Target degree of spin polarisation near the Fermi level among crystals of space group Pmm2 that contain platinum

PBE calculations in FLEUR MaX-R8.1, one candidate at a time, seek a degree of spin polarisation near the Fermi level of 37.51 % (within 2.00 %) among 8 crystals of space group Pmm2 that contain platinum.

Each candidate's mean atomic mass is known beforehand and listed below.

<table>
<tr><th>candidate</th><th>mean atomic mass (u)</th></tr>
<tr><td>MnNi4PdPt2</td><td>98.29</td></tr>
<tr><td>CoNiPt2</td><td>126.95</td></tr>
<tr><td>MnFe2Pt</td><td>90.43</td></tr>
<tr><td>MnFeNi4Pt2</td><td>91.96</td></tr>
<tr><td>Fe2Ni3Pd2Pt</td><td>86.96</td></tr>
<tr><td>CoCuAuPt</td><td>128.63</td></tr>
<tr><td>MnCoNi4Pt2</td><td>92.35</td></tr>
<tr><td>MnNi4Pt2Ru</td><td>97.62</td></tr>
</table>

For crystals of space group Pmm2 that contain platinum, earlier results link a higher mean atomic mass mostly to a higher degree of spin polarisation near the Fermi level. The search uses this to choose candidates. The search starts with CoNiPt2, whose degree of spin polarisation near the Fermi level comes out as 62.81 %. This is too high, so a crystal with a lower mean atomic mass comes next: MnNi4PdPt2, with 98.29 u. It gives 37.34 %. This crystal meets the target 37.51 % within the tolerance and ends the search after two runs.